Target minimum direct gap among crystals of space group R-3c

The question is which of 13 crystals of space group R-3c reaches a minimum direct gap of 8.28 eV, within 0.20 eV. I compute the candidates one by one with HSE06 in VASP. The table gives the volume per atom of each candidate, taken from earlier calculations.

| candidate | volume per atom (Å³) |
|---|---|
| TlPbBr3 | 38.96 |
| LaAlSe3 | 23.70 |
| AlBiO3 | 10.67 |
| LaAlO3 | 10.83 |
| SrHfO3 | 13.57 |
| ScAlO3 | 9.42 |
| LaAlS3 | 20.29 |
| SrTiO3 | 11.84 |
| SrZrO3 | 13.89 |
| In2O3 | 12.74 |
| In2S3 | 22.12 |
| SrSnO3 | 13.26 |
| Al2O3 | 8.47 |

Among crystals of space group R-3c, those with a larger volume per atom have mostly shown a smaller minimum direct gap in earlier results. I relied on this when selecting candidates.

My first calculation is for TlPbBr3 and gives 3.07 eV. That is too low, so I take a crystal with a smaller volume per atom next: SrZrO3, with 13.89 Å³. It gives 5.42 eV. To bring the value up, I pick Al2O3, with a smaller volume per atom (8.47 Å³), and get 8.15 eV. It matches the target of 8.28 eV, so the search ends with this crystal.